# Al3NiPt (P3m1): share of Ni replaced by Ti needed for a given lattice parameter c

Target: lattice parameter c of 5.02 Å for Al3NiPt (P3m1), within 0.02 Å. Setting to vary: share of Ni replaced by Ti. Calculations with r2SCAN in VASP. Settings are limited to 0, 33.3, 66.7 and 100 %. Other values cannot be run.

First run at 66.7 %: 5.20 Å. Too high. One run does not show which way to go. Second run at 33.3 %: 5.08 Å.

Step helped, but too small. Continued to 0 %. Value: 5.03 Å. This is within the tolerance of the target. The search ends.